For Ge3SnO8 (Pmmm), the question is which biaxial strain in the (001) plane brings the effective electron mass to 0.206 mₑ, within 0.004 mₑ. Runs with PBE in Quantum ESPRESSO 7.5 settle it. We are restricted to the settings -3, -1.5, 0 and +1.5 %, since these are the only ones for which calculations can be run.

A first calculation at -3 % yields 0.233 mₑ.

A value that is too high at the very edge of the range leaves only one side to search. Of the settings on that side, -1.5 % comes next. It gives 0.208 mₑ. With this result inside the tolerance, the search is complete. It took two runs.